We search 10 crystals that contain lanthanum for one with a transverse speed of sound of 1.957 km/s. A deviation of up to 0.040 km/s is accepted. Each candidate is calculated in turn with MACE-MPA-0+D3(BJ) in MACE.

For every candidate, the mean atomic mass is known beforehand. The following table gives it.

| candidate | structure | mean atomic mass (u) |
|---|---|---|
| La4Pt4Bi3Sb | P-43m | 173.72 |
| La4SeSO12 | C2 | 47.70 |
| LaScIn2O6 | P-3m1 | 50.95 |
| LaLuO3 | C2/m | 72.38 |
| La5YO9 | P3m1 | 61.83 |
| K2LaAlTe4 | C2/m | 94.31 |
| LaMg2TaO6 | C2/m | 46.45 |
| KLaHf2O6 | P4/mmm | 63.10 |
| NaLaAu4O8 | I-4 | 76.98 |
| BaLaGaO4 | I4mm | 58.57 |

We use a rule from earlier results for crystals that contain lanthanum. In these crystals, the transverse speed of sound mostly falls as the mean atomic mass rises. So a higher mean atomic mass points to a lower transverse speed of sound.

LaLuO3 is the first candidate. It gives a transverse speed of sound of 2.238 km/s.

The value lies above the target. So the next candidate should have a higher mean atomic mass. We take NaLaAu4O8, whose mean atomic mass is 76.98 u. The result is 1.937 km/s.

This crystal meets the target within the tolerance. No further candidates are needed.